At which biaxial strain in the (110) plane does the strain normal to the plane of InP (zinc blende) come to 1.3 %, within 0.2 %? This is determined here by calculations with Vashishta, carried out in LAMMPS. Only the settings -2, -1, +1 and +2 % were available for the runs.

A first calculation at −1 % returns 0.9 %. At this point the result is too low. It is known that a crystal that is stretched in a plane usually gets thinner across it. This points the search toward −2 %, where the value is 1.9 %. Both neighbouring settings, −2 % and −1 %, miss the tolerance, although the target of 1.3 % lies between their results. The search therefore reports −1 % as the closest, with 0.9 %. Interpolating linearly between the two results gives an estimate of about −1.4 %.